Crystals with the half-Heusler structure: search for a crystal with the required band gap

This record covers a search among 14 crystals with the half-Heusler structure for a band gap of 1.20 eV within 0.05 eV. The band gap of each candidate was calculated individually, using SCAN in GPAW 26.7.0. The structures were not relaxed in these runs. They had been relaxed earlier with PBEsol. For all candidates, the mean atomic mass was available beforehand, as listed below.

| candidate | mean atomic mass (u) |
|---|---|
| NbCoSn | 90 |
| TiNiSn | 75 |
| AlCuIr | 94 |
| VCoSn | 76 |
| TiPtSn | 121 |
| AlCuRu | 64 |
| VNiSi | 46 |
| TiNiSb | 76 |
| AlGaAu | 98 |
| HfNiSn | 119 |
| ZrNiSn | 90 |
| TaCoSn | 120 |
| LuNiSb | 118 |
| AlCuAg | 66 |

For crystals with the half-Heusler structure, earlier results indicated that the band gap was mostly larger where the mean atomic mass was higher. The search made use of this.

VNiSi was calculated first. Its band gap came out at 0.00 eV.

With the result too low, the search moved to a higher mean atomic mass: AlGaAu (98 u), which gave 0.00 eV.

To bring the value up, a higher mean atomic mass was needed. TaCoSn, at 120 u, was calculated and returned 1.23 eV.

The result met the target of 1.20 eV within the tolerance, so this was the crystal being sought.